The question is at which biaxial strain in the (0001) plane the maximum zone-centre phonon frequency without LO shift of MoSeS (P-3m1) reaches 446.82 cm⁻¹, within 0.80 cm⁻¹. I answered it with PBE+D3(BJ) calculations in GPAW. We can run the calculations at -4.5, -3, -1.5 and 0 % and at no other setting.

Starting at 0 %, the result is 441.27 cm⁻¹. The first result, taken at the outermost setting, was under the target. The search can only move one way from there, so -3 % followed, giving 452.51 cm⁻¹. The straight line through the two most recent points crosses the target at about -1.5 %. Running at -1.5 %, the nearest option, gives 447.09 cm⁻¹. The value is acceptably close to 446.82 cm⁻¹, so no further runs are needed.